Suppose a band gap of 8.1 eV is required, within 0.2 eV. Which of 12 crystals that contain silicon provides it? We calculate candidates one at a time, using VASP 6.6.1 with PBE0. Before these calculations, all structures were relaxed with a different method, PBE.

We start from the mean atomic mass, which is known for all candidates:

```
candidate	structure	mean atomic mass (u)
MgAg2SiS4	Pmn2_1	49.5
Si2GeN4	I-42d	26.4
HfSiO4	P-3m1	45.1
SnSiO4	Cmmm	35.1
ZrSiC2	P6_3mc	35.8
MgSiO3	R-3	20.1
HfSiO4	Cmmm	45.1
ZrSiO4	I-4m2	30.6
SiO2	P4_32_12	20.0
TiSiC2	P6_3mc	25.0
LuScSi2O7	C2	35.3
TiSi3O8	P-4	21.7
```

Earlier results for crystals that contain silicon show that those with a higher mean atomic mass mostly have a smaller band gap. This guides the choice of the next candidate.

The first candidate is ZrSiO4, whose band gap comes out as 5.7 eV. To bring the value up, the next candidate has a lower mean atomic mass: SiO2 (20.0 u). It returns 8.1 eV. Since this crystal meets the target, the search is complete after two runs.